The task is to find the biaxial strain in its plane at which Al2NCl (single layer) has an electron affinity of 2.51 eV, within 0.01 eV. I use HSE06+D3(BJ) calculations in VASP 6.6.1 for it. Before these calculations, PBE serves to relax the crystal structures. Keep in mind that the setup allows 0, +0.75, +1.5 and +3 % and nothing else.

My first run is at +0.75 %. It gives 2.54 eV.
The value lies above the target. To find the direction, I add a run at 0 %, which gives 2.56 eV.
Drawing a straight line through the last two results, I expect the target near +1.88 %. I run the nearest available setting, +1.5 %, and get 2.51 eV.
That result is close enough to 2.51 eV, and the search ends after three runs.